Setting the pressure of GaSb (zinc blende) by varying the volume per atom

At which volume per atom does the pressure of GaSb (zinc blende) reach -1.1 GPa, within 0.5 GPa? Runs with r2SCAN50 in the unnamed plane-wave code answer this. The available settings are 27.48, 28.052, 29.197, 29.771 and 30.342 Å³. No other setting can be run.

A first run at 27.48 Å³ yields 1.2 GPa. It is known that a smaller volume means a higher pressure. Because the current value is too high, the next run used 28.052 Å³ and obtained -0.2 GPa.

The last step went the right way but not far enough, so 29.197 Å³ comes next. It gives -2.6 GPa. No available setting meets the tolerance. The target of -1.1 GPa falls between the results of the adjacent settings 28.052 Å³ and 29.197 Å³, with 28.052 Å³ the closer at -0.2 GPa. By linear interpolation the target would be reached at about 28.48 Å³.